Looking among crystals of three elements for a set minimum direct gap

The search covers 13 crystals of three elements, looking for a minimum direct gap of 1.17 eV give or take 0.20 eV. Each candidate is calculated in turn, with r2SCAN in GPAW.

The table lists the mean atomic mass of each candidate, which is already known.

| candidate | structure | mean atomic mass (u) |
|---|---|---|
| AlIn3P4 | P-43m | 61.92 |
| NbFeSb | half-Heusler | 90.17 |
| BaSnF6 | R-3 | 46.25 |
| NaClO4 | F-43m | 20.41 |
| KPb2Br5 | I4/mcm | 106.63 |
| HgPbS2 | R3m | 117.98 |
| CsMnI3 | P6_3/mmc | 113.71 |
| CsSnI3 | P4/mbm | 126.46 |
| BaLiAs | P-6m2 | 73.06 |
| NaCuO | I4/mmm | 34.18 |
| ZrSiO4 | P-3m1 | 30.55 |
| ZrHf3O8 | Immm | 62.89 |
| ScCu3Se3 | R-3 | 67.50 |

Among crystals of three elements, a higher mean atomic mass has mostly gone with a smaller minimum direct gap in earlier results. The search uses this as a guide, within crystals of three elements. The first candidate is AlIn3P4, with a minimum direct gap of 1.69 eV. That is too high, so next comes a crystal with a higher mean atomic mass: BaLiAs, at 73.06 u. It gives 0.96 eV. On a linear estimate the target needs a mean atomic mass of about 69.86 u. Among the remaining candidates, ScCu3Se3 is closest at 67.50 u. Its result is 1.10 eV. This is the crystal that was looked for, so the search ends here.